Screening crystals that contain germanium by band gap

Using r2SCAN in GPAW, we search 11 crystals that contain germanium for one with a band gap of 2.675 eV, allowing a deviation of 0.100 eV. Candidates are calculated one at a time.

Earlier calculations give the formation energy for every candidate, as shown in the following table.

\begin{tabular}{lrr}
\hline
candidate & structure & formation energy (eV/atom) \\
\hline
Ti4Si3Ge & P2/m & -0.5111 \\
ZnGe2O3 & C2/m & -1.2211 \\
GeSnTeSe & R3m & -0.2127 \\
CdCu2GeSe4 & I-42m & -0.4190 \\
Ag2GePbSe4 & Ama2 & -0.3474 \\
GeSn & Amm2 & 0.2818 \\
SiGeO4 & Pnc2 & -2.2456 \\
Pt4Si3Ge & P2\_1 & -0.6161 \\
Ge3C & Imm2 & 0.4201 \\
ZnCu2Ge & Heusler & 0.1276 \\
GeO2 & Pbcn & -1.7854 \\
\hline
\end{tabular}

Among crystals that contain germanium, earlier results suggest that the band gap is mostly smaller when the formation energy is higher. The search makes use of this trend.

A first calculation for Pt4Si3Ge gives 0.000 eV.

The value lies below the target. We therefore choose a crystal with a lower formation energy, namely SiGeO4 (-2.2456 eV/atom), which gives 4.149 eV.

Drawing a straight line through the previous two points, the target should be near a formation energy of -1.6667 eV/atom. The nearest remaining candidate is GeO2, at -1.7854 eV/atom, which gives 2.610 eV.

This crystal is the one we were looking for, so the search ends after three runs.